Question: at which pressure does the lattice parameter a of BaTi2PbO6 (Amm2) reach 7.676 Å, within 0.008 Å? Calculations with PET-MAD-S 1.6 in UPET are used to answer it. For this search, runs are limited to 0, 5, 10 and 20 GPa.

Run 1 is made at 0 GPa. Result: 7.834 Å. The current value is too high. Since pressure usually shortens the lattice parameters, the next run moves to 5 GPa, which gives 7.803 Å.

Fitting a straight line to the last two results puts the target near 25.5 GPa. The run is made at 20 GPa, the nearest available setting, and gives 7.673 Å. The value is within the tolerance. The search ends.